A target maximum zone-centre phonon frequency without LO shift of 721 cm⁻¹ for Nb2CN (P-3m1), within 1 cm⁻¹, is approached by varying the biaxial strain in the (0001) plane, with each run computed using PBEsol in Quantum ESPRESSO. Only the settings -1, 0, +1 and +2 % were accessible to the calculations.

An initial run at 0 % yields 729 cm⁻¹. The result is too high. Since a single run does not indicate which direction to take, a further calculation at +1 % is made, yielding 721 cm⁻¹. This result is within the tolerance, so the search was concluded.